A search over pressure for a chosen change in volume per atom of HfTiPb2O6 (P4/mmm)

Calculations with PBEsol in Quantum ESPRESSO were used to determine at which pressure the change in volume per atom of HfTiPb2O6 (P4/mmm) came to -8.637 %, within 0.300 %. Runs could be performed only at 5, 10, 15 and 20 GPa.

The search began at 10 GPa, which gave -4.821 %.

The value lay above the target, but one run did not indicate the direction of change. A second run at 20 GPa gave -8.624 %. The search was therefore finished, having reached -8.637 % within the tolerance.